We search for the biaxial strain in the (0001) plane that brings the band gap of MoS2 (P6_3/mmc) to 0.732 eV, within 0.008 eV, using LDA (VWN) calculations in FLEUR. The crystal structures were relaxed beforehand with PBE+D3(BJ). Results can be obtained for -4.5, -3, -1.5 and 0 %, but not for intermediate or other settings.

The run at 0 % comes first and gives 0.691 eV.

With the value of the first run too low at the extreme setting, the search can proceed in one direction only. It continues with -3 %, giving 0.779 eV.

Fitting a straight line to the last two runs puts the target near -1.4 %. At -1.5 %, the nearest available setting, the result is 0.727 eV.

The result meets the target of 0.732 eV within tolerance, so the search stops here, after three runs.